Using PBE in VASP 6.6.1, we look for the strain along [0001] under uniaxial stress that gives ZnSnO3 (R3c) a band gap of 1.018 eV, within 0.005 eV. We are restricted to the settings -0.75, 0, +0.75 and +1.5 %, since these are the only ones for which calculations can be run.

We begin at 0 % and obtain 1.051 eV. That lies above the target, but from one point we cannot yet tell the direction. A second run at -0.75 % gives 1.081 eV. A linear estimate from the last two runs places the target near +0.82 %. We take the nearest available setting, +0.75 %, and obtain 1.019 eV. This is close enough to the target, and no further run is needed.